## Search of crystals of space group P-4m2 for a wanted maximum atomic spin moment

The question was which of 12 crystals of space group P-4m2 has a maximum atomic spin moment of 2.897 μB, within 0.100 μB. The maximum atomic spin moment was calculated with PBEsol in VASP, for one candidate at a time.

The mean nearest-neighbour distance of each candidate is known from earlier calculations and is listed below.

```
candidate    mean nearest-neighbour distance (Å)
MnCo2Ni4Pd                                2.4851
In2Co3Ni3C2                               2.0557
MnAl2ReGe2                                2.5321
Al2Co2NiCu                                2.3441
ZnCuO2                                    1.9567
Fe3Co2Ni7                                 2.4499
TiNbAl3Co3                                2.6061
Li2FeTe2                                  2.6790
CoNi3PdPt3                                2.5548
Y2MnFePb2                                 2.8886
Mn3AgN                                    2.0754
HfVO4                                     1.9751
```

For crystals of space group P-4m2, a larger mean nearest-neighbour distance has been found in earlier results to go mostly with a larger maximum atomic spin moment. The choice was guided by this.

1. First, Fe3Co2Ni7 was calculated, with a result of 2.758 μB.
2. Too low a result was obtained, and the next candidate, MnCo2Ni4Pd, was picked for its larger mean nearest-neighbour distance of 2.4851 Å. Its result is 2.943 μB.

The tolerance is met, so this is the crystal that was being looked for.